### Locating the share of Li replaced by K at which LiBr (rock salt) reaches a target Young's modulus

The aim is to find the share of Li replaced by K that brings the Young's modulus of LiBr (rock salt) to 32.5 GPa, within 1.0 GPa. We answer this with PBEsol in Quantum ESPRESSO. The available settings are limited to 0, 25, 50, 75 and 100 %.

At 100 %, the first calculation yields 21.2 GPa. The result at the extreme setting lies below the target, which leaves settings on a single side. Of these, 50 % is the next to run, and it returns 26.8 GPa. We extend the step to 25 %, since the last change is in the right direction but insufficient. The result is 33.0 GPa. This lies within the tolerance of the target, and the search ends here. Between the runs, exactly 32.5 GPa corresponds to roughly 27.0 %.